Question: at which share of Mg replaced by Zn does the formation energy of Mg2SeS (I-42d) reach -0.897 eV/atom, within 0.030 eV/atom? We answer this with PBEsol calculations in the unnamed plane-wave code. Runs can be done at 0, 25, 50, 75 and 100 % and nowhere else. Any answer has to come from one of these settings.

Starting point: 100 %. This gives -0.745 eV/atom. Run one sat at the edge of the available settings. The value it gave was too high. So the search can only move one way from here. Next up is 75 %, which gives -0.878 eV/atom. The result falls within the tolerance. The search is done, with two runs in total.